# Setting the lattice parameter a of In5Sb2As3 (Cm) through the choice of share of In replaced by Al

The aim is the share of In replaced by Al that brings the lattice parameter a of In5Sb2As3 (Cm) to 13.923 Å, within 0.050 Å. Calculations with PBEsol+D3(BJ) in SIESTA answer this. The accessible settings are limited to 0, 20, 60, 80 and 100 %.

The calculation at 0 % comes first and gives 14.591 Å. The first run, at the limit of the available settings, gave too high a value. Only the settings on one side are left, and 20 % is tried next: 14.382 Å. A straight line through the last two runs reaches the target at about 64 %. The nearest available setting, 60 %, gives 14.067 Å. From a straight line through the last two results, the target lies at about 78 %. We run at 80 %, the nearest setting available, and obtain 13.890 Å. The result matches the target of 13.923 Å within tolerance, and no further runs are needed.

The table below gives every run in chronological order.

```
share replaced (%),a (Å)
0,14.591
20,14.382
60,14.067
80,13.890
```